# Finding a target estimated Vickers hardness among crystals that contain aluminium

The task is to find which of 14 crystals that contain aluminium has an estimated Vickers hardness of 16.84 GPa, within 0.50 GPa. We calculate the estimated Vickers hardness for one candidate at a time with PBE in VASP. We start from the bulk modulus of each candidate, which earlier calculations provide. The table shows the values.

```
candidate      structure  bulk modulus (GPa)
AlGaInAs3           Imm2                  58
AlGaB2N4            P3m1                 235
Al2Ga3InP6            Pm                  75
AlGa3SbAs2P           Cm                  60
GaAl3As4           P-43m                  66
Al3SbP2             P3m1                  67
GaAlN2               R3m                 182
Al3Ga3Sb3AsP2       P31m                  59
InAlSb2            P-4m2                  43
Al2GaInN4          P-4m2                 168
AlIn2P3            I-4m2                  67
Al5GaAs4P2            Cm                  71
Al2In2SbAs2P        Pmm2                  56
Al4InSb5             R3m                  47
```

The choice is guided by what earlier results show for crystals that contain aluminium: where the bulk modulus is higher, the estimated Vickers hardness is mostly higher as well.

The first candidate is Al3Ga3Sb3AsP2, and its estimated Vickers hardness comes out as 5.31 GPa. That is too low, so we move to a crystal with a higher bulk modulus: GaAlN2, at 182 GPa. It gives 16.73 GPa. This crystal meets the target of 16.84 GPa within the tolerance, so we stop after two runs.